We look for the biaxial strain in the (100) plane at which GaAsP2Se6 (P2_1) has an in-plane stress of 0.627 GPa, within 0.070 GPa. The runs use PBEsol in VASP. We can only run the calculations at -2, -1, +1 and +2 %.

The first run, at -1 %, gives -0.402 GPa.

The current value is too low, and more stretching needs more tensile stress. We therefore try +1 % and get 0.338 GPa.

A straight line through the last two runs reaches the target near +1.8 %. The closest available setting is +2 %, which gives 0.614 GPa.

That is close enough to 0.627 GPa. The search stops after three runs.